This search asks which of 11 crystals of space group Imm2 has a transverse speed of sound of 2.22 km/s to within 0.06 km/s. Candidates are calculated one by one with PET-OMAD-S+D3(BJ), using UPET.

From earlier calculations, the candidates have the following volumes per atom.

<table>
<tr><th>candidate</th><th>volume per atom (Å³)</th></tr>
<tr><td>ZnHg2Te3</td><td>31.021</td></tr>
<tr><td>Zn2CdHg2Te5</td><td>30.607</td></tr>
<tr><td>ZnCd2Se3</td><td>25.243</td></tr>
<tr><td>Mg5Te2Se2S</td><td>27.016</td></tr>
<tr><td>Zn5Te2Se2S</td><td>23.064</td></tr>
<tr><td>Ga3SbAsP</td><td>22.829</td></tr>
<tr><td>In5As2P3</td><td>25.715</td></tr>
<tr><td>Ga5As2P3</td><td>20.470</td></tr>
<tr><td>Al5As2P3</td><td>20.828</td></tr>
<tr><td>Al6GaAs6P</td><td>21.866</td></tr>
<tr><td>Zn5TeSeS3</td><td>20.786</td></tr>
</table>

The choice is guided by a trend seen in earlier results for crystals of space group Imm2: a larger volume per atom mostly means a lower transverse speed of sound.

1. The first candidate is Ga3SbAsP, and its transverse speed of sound comes out as 2.58 km/s.
2. Since the value is too high, we move to ZnCd2Se3, which has a larger volume per atom (25.243 Å³). The result is 1.75 km/s.
3. A linear estimate from the last two results places the target near a volume per atom of 23.876 Å³. The closest remaining candidate is Zn5Te2Se2S, with 23.064 Å³. It gives 2.19 km/s.

The search ends here, since this crystal is the one sought.